The task is to find, among 11 films that contain zirconium, one whose ionisation energy is 4.9 eV, within 0.2 eV. I calculate candidates one by one with r2SCAN in the unnamed code.

The table below lists the mean nearest-neighbour distance of each candidate from earlier calculations.

| candidate | crystal structure | film | mean nearest-neighbour distance (Å) |
|---|---|---|---|
| ZrO2(010) | P2_1/c | 10.5 Å | 2.038 |
| ZrSeO(001) | P2_13 | 8.7 Å | 2.211 |
| ScZrTaO6(100) | P4_2nm | 7.2 Å | 1.956 |
| ZrTiVN3(11-20) | P3m1 | 9.1 Å | 2.012 |
| Li2MgZrO4(100) | I-4m2 | 4.2 Å | 2.046 |
| ZrHf3O8(100) | Cmmm | 10.3 Å | 2.018 |
| Zr5Ti5S2O18(100) | – | 10 Å, S at the surface | 1.959 |
| Zr3HfO8(010) | Immm | 6.9 Å | 1.990 |
| Ba2ZrO4(100) | I4/mmm | 8.3 Å | 2.225 |
| ZrGeO4(010) | Cmmm | 6.7 Å | 1.899 |
| BaZrO3(100) | I4/mcm | 11.9 Å | 2.161 |

The choice follows a trend from earlier results for films that contain zirconium: a larger mean nearest-neighbour distance mostly comes with a lower ionisation energy. For ScZrTaO6(100), the first candidate, the ionisation energy comes out at 7.9 eV. Too high, so I move to a larger mean nearest-neighbour distance. BaZrO3(100) has 2.161 Å and comes out at 6.2 eV. Since the result lies above the target, I pick Ba2ZrO4(100), whose mean nearest-neighbour distance is larger at 2.225 Å. It gives 3.9 eV. Going by a straight line through the last two results, the target lies near a mean nearest-neighbour distance of 2.197 Å. The closest remaining candidate is ZrSeO(001), at 2.211 Å, which gives 4.9 eV. This meets the target 4.9 eV within the tolerance, and the search ends with this crystal.